Target: a strain normal to the plane of 1.31 % for Si5Ge6Sn (P3m1), within 0.10 %. Calculations with PET-OMat-S in UPET 0.3.1 search over biaxial strain in the (0001) plane. Runs can be made at -3, -1.5, +1.5 and +3 % and at no other settings.

Run one: +1.5 %, with −0.49 %. The value so far is too low. Since a crystal that is stretched in a plane usually gets thinner across it, the next run uses −1.5 %, which gives 0.58 %. A linear estimate from the last two runs puts the target near −3.5 %. The closest setting, −3 %, yields 1.29 %. That meets the target: at −3 %, the result is 1.29 %, against 1.31 %, after three runs.

All runs, in the order made:

```
strain (%),normal strain (%)
1.5,-0.49
-1.5,0.58
-3,1.29
```